A hunt through crystals that contain tungsten for a given minimum direct gap

Which of 8 crystals that contain tungsten has a minimum direct gap of 1.23 eV, within 0.04 eV? We calculate the minimum direct gap for one candidate at a time, with optB86b-vdW in VASP. Past calculations have worked out the volume per atom for each of these crystals. The table below collects them.

```
candidate        volume per atom (Å³)
Ga3In3WO12 (R3)                 11.51
WMoSe4 (P-3m1)                  20.55
WMo3Te8 (P-6m2)                 25.34
WTe2 (P6_3/mmc)                 25.45
WMoS4 (P-3m1)                   17.93
WO3 (ReO3 type)                 13.97
WMoTe4 (P-3m1)                  25.35
WS2 (R3m)                       17.98
```

The choice follows a trend seen in earlier results for crystals that contain tungsten. In these crystals, the minimum direct gap mostly falls as the volume per atom rises. A larger volume per atom usually means a smaller minimum direct gap.

For WMoS4, the first candidate, the minimum direct gap is 1.50 eV. To bring the value down, we need a larger volume per atom. WMoSe4 has 20.55 Å³ and gives 1.28 eV. That is too high. So the next crystal should have a larger volume per atom. We pick WMo3Te8, with 25.34 Å³. It gives 0.96 eV. So the search comes up empty. The wanted volume per atom should sit between 20.55 Å³ and 25.34 Å³. That follows from the results so far and from the rule that guided the search. But none of the remaining candidates lies in that range. The closest was WMoSe4, with 1.28 eV.